### Tuning the longitudinal speed of sound of ZnO (wurtzite) by varying the biaxial strain in the (0001) plane

The task is to find the biaxial strain in the (0001) plane that gives ZnO (wurtzite) a longitudinal speed of sound of 5.964 km/s within 0.004 km/s. Each run is a PBEsol calculation in Quantum ESPRESSO. Runs are restricted to the following settings: -2.25, -1.5, -0.75 and 0 %.

I started at 0 %, which gives 5.903 km/s. The first result, taken at the outermost setting, was under the target. The search can only move one way from there, so -1.5 % followed, giving 5.962 km/s. That is within the tolerance, so the search stops here.